## Biaxial strain in the (001) plane as a means of setting the density of Cs3CoBr5 (I4/mcm)

We determine the biaxial strain in the (001) plane at which the density of Cs3CoBr5 (I4/mcm) reaches 3.764 g/cm³ to within 0.008 g/cm³, using PBE calculations in Quantum ESPRESSO 7.5. The settings considered here are limited to -2, -1, 0, +1 and +2 %.

The search begins at -1 %, where the value is 3.842 g/cm³. The result to date is too high. It is established that stretching a crystal usually lowers its density, so the search continues with 0 %, for which a value of 3.804 g/cm³ is obtained. A linear estimate from the two latest runs gives approximately +1.1 %. Running at the nearest available setting, +1 %, yields 3.766 g/cm³. This value meets the target within the tolerance, and no further calculations are required.